**A crystal with a given mean nearest-neighbour distance among crystals of space group R-3c**

We look among 11 crystals of space group R-3c for a mean nearest-neighbour distance of 2.39 Å within 0.02 Å, calculating one candidate after another with MACE-MPA-0 in MACE.

Already available for all candidates is the mean atomic mass:

```
candidate  mean atomic mass (u)
AlGaSe3                   66.72
ZnSiO3                    28.29
LaYO3                     55.16
Hf3O                     137.87
Lu2S3                     89.22
LaAuO3                    76.78
Cu5W                      83.60
Ti2O3                     28.75
LuScO3                    53.58
La2O3                     65.16
LiNbO3                    29.57
```

In earlier results for crystals of space group R-3c, mean atomic masses and mean nearest-neighbour distances mostly rise together, a higher mean atomic mass going with a larger mean nearest-neighbour distance. This guides the choice.

The first candidate is LaYO3, with a mean nearest-neighbour distance of 2.27 Å. The result is too low. AlGaSe3, with the higher mean atomic mass of 66.72 u, follows and gives 2.43 Å. A linear estimate places the target near a mean atomic mass of 63.83 u. Of the remaining candidates, La2O3 (65.16 u) is closest and yields 2.40 Å. So this crystal is the one sought.